Using PBEsol in Quantum ESPRESSO 7.5, we look for the biaxial strain in the (0001) plane that brings the density of AlGa3In2Sb6 (P3m1) to 5.41 g/cm³, within 0.01 g/cm³. What we have to work with is a fixed set of settings, namely -0.5, 0, +0.5 and +1 %.

Beginning at -0.5 %, the result is 5.46 g/cm³.

The value so far is too high, and since stretching a crystal usually lowers its density, the next setting to try is +0.5 %, which gives 5.37 g/cm³.

A straight line through the last two runs reaches the target at about +0.06 %. The nearest setting we can use is 0 %, and it gives 5.41 g/cm³.

That is within the tolerance of the target, so the search stops here.